The task was to find the pressure that brought the density of Ti3NbCo12 (Cmmm) to 9.108 g/cm³, within 0.030 g/cm³. Each run was a PBEsol calculation done in VASP 6.6.1. We could only run calculations at 0, 2.5, 5 and 10 GPa, so we limited the search to these settings.

At 0 GPa, the first calculation gave 8.849 g/cm³. We were too low at this stage. Since pressure raises the density, we moved to 5 GPa, on the side that should correct this. That run gave 9.023 g/cm³. The last step went the right way but not far enough. We moved further, to 10 GPa, and got 9.187 g/cm³. No available setting gave a value within the tolerance. The target of 9.108 g/cm³ was between the results for 5 GPa and 10 GPa, and since these two were neighbours, there was nothing left to test between them. We recorded 10 GPa as the closest, with 9.187 g/cm³, and noted that a straight line between the two results crossed the target at about 7.6 GPa.